This memo records a search for the biaxial strain in the (0001) plane at which Zr2AlN (P6_3/mmc) reaches a density of 5.564 g/cm³, give or take 0.008 g/cm³. All runs use PBE in CP2K. The settings open to me are 0, +0.8, +1.6 and +2.4 %. Nothing in between can be run.

Starting point: +0.8 %, with a result of 5.506 g/cm³. It is known that stretching a crystal usually lowers its density. The value I have is too low, so I stepped to 0 % on the appropriate side and obtained 5.562 g/cm³. That is within tolerance, so I stopped there.